# Search over biaxial strain in the (001) plane for a given minimum direct gap of AlGaAsP (Pmm2)

This part of the data set records a search for the biaxial strain in the (001) plane that brings the minimum direct gap of AlGaAsP (Pmm2) to 1.325 eV, to within 0.005 eV, using calculations with WC in Quantum ESPRESSO. The geometries come from an earlier relaxation with PBEsol and were kept as they were for the present calculations. Calculations in this data set can be run only at -3, -2, -1 and 0 %, and no intermediate settings are available.

The first run, at -3 %, gives 1.425 eV.

The search began at one end of the settings, where the result turned out too high. Only one direction was left open after that, and the following run, at -2 %, gave 1.397 eV.

According to a linear estimate based on the last two runs, the target is reached at about +0.6 %. The nearest available setting is 0 %, where the result is 1.328 eV.

This meets the target of 1.325 eV within the tolerance, and the search stopped after three runs in total.